Which pressure brings the density of CaO (rock salt) to 3.60 g/cm³? We accept results within 0.02 g/cm³. Each run is done with VASP at the CAM-B3LYP level. The list of possible settings is fixed: 0, 4, 8 and 12 GPa. Runs at other settings are not possible.

We start at 0 GPa. The result is 3.34 g/cm³. The last result is too low. The relevant physics is that pressure raises the density. 4 GPa lies on the side this suggests. Its result is 3.45 g/cm³. A straight line through the last two runs reaches the target at about 9.5 GPa. The nearest available setting is 8 GPa, which gives 3.55 g/cm³. The direction was right, but the step was too small. The next run is at 12 GPa, and it gives 3.64 g/cm³. The target of 3.60 g/cm³ lies between the results for 8 GPa and 12 GPa. These two settings are neighbours. Neither result falls within the tolerance. The nearest is 12 GPa, at 3.64 g/cm³. A linear estimate puts the matching setting at about 10.2 GPa.